**Control of the mean nearest-neighbour distance of KLaTe2 (R-3m) by share of La replaced by Y**

This search seeks the share of La replaced by Y at which the mean nearest-neighbour distance of KLaTe2 (R-3m) equals 3.163 Å within 0.004 Å, computed with PET-OMAD-S in UPET. Calculations are available only at 0, 33.3, 66.7 and 100 %.

A first calculation at 66.7 % yields 3.176 Å. Since the result is too high and a single run fixes no direction, 0 % is tried next and gives 3.283 Å.

Reversing direction to 100 % yields 3.166 Å. After three runs, the result at 100 %, 3.166 Å, matches the target.